**Search among crystals of space group Pm for a target Debye temperature**

The question is which of 12 crystals of space group Pm has a Debye temperature of 247 K, within 8 K. The Debye temperature is calculated for one candidate at a time with PET-OMat-S in UPET. The volume per atom of each candidate, known from earlier calculations, is listed in the table below.

| candidate | volume per atom (Å³) |
|---|---|
| Ta3NiSi4 | 14.7 |
| AlGa3BiAs3 | 26.1 |
| Zr2HfNbSi4 | 17.0 |
| Mg3Zn2Cd3Te8 | 33.9 |
| ZrCu2PbS4 | 20.3 |
| Sc3AlGa4As8 | 25.8 |
| Ta5Nb3C2N2 | 13.9 |
| Zr2TiNiSi4 | 15.6 |
| CoPtSi2 | 13.5 |
| Co2NiPtGe4 | 14.3 |
| HfNb2WSi4 | 15.6 |
| Al4TeSeS2 | 27.0 |

Previous calculations on crystals of space group Pm mostly show a lower Debye temperature for those with a larger volume per atom. The search was guided accordingly.

AlGa3BiAs3 is calculated first, and its Debye temperature comes out as 272 K.

Since the value is too high, a larger volume per atom is looked for. Al4TeSeS2 (27.0 Å³) is chosen and gives 252 K.

This crystal is therefore the one that was sought, and the search ends after two runs.